# Search among crystals that contain rhodium for a given bulk modulus

Which of 12 crystals that contain rhodium has a bulk modulus of 224.3 GPa, within 8.0 GPa? This was determined by calculating the bulk modulus of one candidate at a time in VASP with LDA.

The following table lists the previously calculated mean nearest-neighbour distance of each candidate.

```
candidate   structure  mean nearest-neighbour distance (Å)
AlCuRh2        P4/mmm                                 2.53
RhSi            P2_13                                 2.47
Al3Rh      Cu3Au type                                 2.70
AlRh        CsCl type                                 2.56
RhIr3O8          Cmmm                                 1.94
Mg2AgRh       Heusler                                 2.71
InRh        CsCl type                                 2.74
YRh         CsCl type                                 2.90
LiGa2Rh       Heusler                                 2.57
RhW           WC type                                 2.70
RhRu3N          Pm-3m                                 2.13
RhSn2        fluorite                                 2.72
```

Among crystals that contain rhodium, bulk modulus mostly falls as mean nearest-neighbour distance rises according to earlier results. This trend was used to pick the next candidate.

The first candidate is RhSi, for which a bulk modulus of 259.0 GPa is obtained.

This is too high, so a crystal with a larger mean nearest-neighbour distance is taken next: LiGa2Rh, with a mean nearest-neighbour distance of 2.57 Å. It gives 134.1 GPa.

From a straight line through the two most recent results, a mean nearest-neighbour distance of about 2.50 Å is expected to meet the target. AlCuRh2, with 2.53 Å, is nearest among those left and yields 234.3 GPa.

To bring the result down, AlRh was tried, having a larger mean nearest-neighbour distance of 2.56 Å. It gives 225.2 GPa.

With the target of 224.3 GPa matched within tolerance, the search ends at this crystal after four runs.